Minimum direct gap of N (Pa-3) as a function of pressure

Search over pressure for N (Pa-3). Goal: minimum direct gap = 6.50 eV within 0.05 eV. Runs: rev-vdW-DF2, VASP 6.6.1. Runs are available only at 0, 2, 4 and 8 GPa.

First run at 0 GPa gives 7.13 eV. Result of the first run is above the target. That run already sat at the limit of the range, so the search can only move one way. 2 GPa gives 6.72 eV. From a linear fit to the last two runs, target near 3.1 GPa. Closest setting 4 GPa gives 6.49 eV. This is within the tolerance around the target of 6.50 eV, so the search ends here after three runs.